## Which of the crystals that contain lanthanum has the wanted density of states near the Fermi level?

We search 12 crystals that contain lanthanum for a density of states near the Fermi level of 0.283 states/eV per atom, within 0.030 states/eV per atom, calculating one candidate after another with PBEsol as implemented in Quantum ESPRESSO 7.5.

The volume per atom of every candidate is already known from earlier calculations. The table below collects these values.

```
candidate   structure  volume per atom (Å³)
LaBe        CsCl type                22.394
La2As          I4/mmm                27.694
La2Mn2I         P-6m2                24.450
LaAl3Ag2       P6/mmm                19.366
LaZn        CsCl type                25.101
LaZn5          P6/mmm                17.297
LaH3            Fm-3m                10.413
LaPb3      Cu3Au type                29.048
LaZnGa          P-6m2                22.295
LaRu2P2        I4/mmm                17.055
LaCuO3           R-3c                11.301
LaH2           rutile                15.857
```

Looking at earlier results for crystals that contain lanthanum, a larger volume per atom usually comes with a higher density of states near the Fermi level. The search makes use of this.

The search opens with LaPb3, and its density of states near the Fermi level is 0.659 states/eV per atom.

With the result above the target, we try LaBe, whose volume per atom of 22.394 Å³ is smaller. Its result is 0.835 states/eV per atom.

Here the trend fails: LaBe lands further from the target, so factors other than the volume per atom must play a part. The search goes on. Since the result is above the target, the next candidate should have a smaller volume per atom. We pick LaH2 (15.857 Å³), which gives 0.505 states/eV per atom.

From a linear estimate based on the last two results, the target lies at a volume per atom of about 11.459 Å³. Among those left, LaCuO3 is nearest (11.301 Å³) and gives 0.269 states/eV per atom.

This is the crystal we were looking for, so the search stops here.